We need the pressure that brings the lattice parameter a of RuO4 (C2/c) to 8.65 Å, within 0.03 Å. Runs are made with vdW-DF-C09 in SIESTA. The calculations cover 0, 2, 4, 6 and 8 GPa. No other settings are available.

At 0 GPa, the first calculation gives 9.07 Å. The value so far is too high. Since pressure usually shortens the lattice parameters, the next setting is 4 GPa. It gives 8.74 Å. The last two points, joined by a straight line, hit the target near 5.1 GPa. Next run: 6 GPa. Result: 8.64 Å. The run at 6 GPa gives 8.64 Å. This is within tolerance. Done in three runs.